Target: a Young's modulus of 301 GPa, within 7 GPa, among 9 crystals that contain niobium. Candidates are calculated one at a time with PET-MAD-S 1.6 in UPET. Mean nearest-neighbour distance from earlier calculations, by candidate:

| candidate | structure | mean nearest-neighbour distance (Å) |
|---|---|---|
| Nb2Mo2As3C | P3m1 | 2.454 |
| K6NbAsSe8 | R3 | 2.717 |
| TaNb2C3 | Cm | 2.257 |
| Hf3Nb5C8 | Amm2 | 2.245 |
| Nb4CS3 | P3m1 | 2.432 |
| HfTa2Nb4N7 | Cm | 2.175 |
| TaNbRu2 | P4/mmm | 2.713 |
| NbW3 | Ama2 | 2.624 |
| HfNbVN3 | I4mm | 2.107 |

For crystals that contain niobium, earlier results indicate that Young's moduli mostly fall as mean nearest-neighbour distances rise. Candidates are chosen accordingly.

Starting with HfTa2Nb4N7, the calculation gives 324 GPa.

A candidate with a larger mean nearest-neighbour distance should bring the value down. The next one is Hf3Nb5C8, whose mean nearest-neighbour distance is 2.245 Å, and it gives 444 GPa.

The result for Hf3Nb5C8 moved away from the target, against the rule of thumb. Mean nearest-neighbour distance is not all that counts. The search continues. A candidate with a larger mean nearest-neighbour distance should bring the value down. The next one is Nb2Mo2As3C, whose mean nearest-neighbour distance is 2.454 Å, and it gives 300 GPa.

This meets the target. Result: Nb2Mo2As3C, 300 GPa, after three runs.